The question here is which biaxial strain in the (11-20) plane sets the strain normal to the plane of AlGa4Sb5 (R3m) to 0.5 %, within 0.1 %, and we answer it with LDA calculations in CP2K. The available settings are -1.6, -0.8, +0.8 and +1.6 %, and no others.

The first run, at +1.6 %, gives −0.8 %.
The current result is too low. It is known that a crystal that is stretched in a plane usually gets thinner across it. The search accordingly steps to −0.8 %, where the value becomes 0.5 %.
The value falls within the tolerance, and the search concludes here.